Searching crystals of space group P-3m1 for a given transverse speed of sound

Out of 12 crystals of space group P-3m1, which one has a transverse speed of sound of 2.574 km/s, to within 0.070 km/s? I calculated the candidates one by one with SevenNet-l3i5+D3(BJ) in SevenNet.

Earlier calculations give the mean nearest-neighbour distance for every candidate, listed below.

```json
[
  {"candidate": "GaInCu2O4", "mean nearest-neighbour distance (Å)": 1.91},
  {"candidate": "AlGaIn2O6", "mean nearest-neighbour distance (Å)": 1.97},
  {"candidate": "Mg3As2", "mean nearest-neighbour distance (Å)": 2.65},
  {"candidate": "Ba3HfSn2O9", "mean nearest-neighbour distance (Å)": 2.25},
  {"candidate": "CeCuSiH", "mean nearest-neighbour distance (Å)": 2.11},
  {"candidate": "LaScAl2O6", "mean nearest-neighbour distance (Å)": 1.93},
  {"candidate": "CeCuGeH", "mean nearest-neighbour distance (Å)": 2.13},
  {"candidate": "CeCuSnH", "mean nearest-neighbour distance (Å)": 2.17},
  {"candidate": "Mg3Sb2", "mean nearest-neighbour distance (Å)": 2.86},
  {"candidate": "Mg2GeO4", "mean nearest-neighbour distance (Å)": 1.86},
  {"candidate": "Zr2GeO6", "mean nearest-neighbour distance (Å)": 2.11},
  {"candidate": "Ba3Hf2SnO9", "mean nearest-neighbour distance (Å)": 2.26}
]
```

For crystals of space group P-3m1, earlier results show that those with a larger mean nearest-neighbour distance mostly have a lower transverse speed of sound. That helps decide which candidate to try next.

First up is CeCuSnH, and its transverse speed of sound is 2.027 km/s. Since the result is too low, I moved to a crystal with a smaller mean nearest-neighbour distance, namely LaScAl2O6 (1.93 Å), which gives 3.691 km/s. This is too high. Going to a larger mean nearest-neighbour distance leads to CeCuGeH, at 2.13 Å, which gives 2.396 km/s. The value is below the target. A crystal with a smaller mean nearest-neighbour distance is needed, so I took CeCuSiH (mean nearest-neighbour distance of 2.11 Å), and it gives 2.623 km/s. This crystal matches the target within tolerance, which ends the search.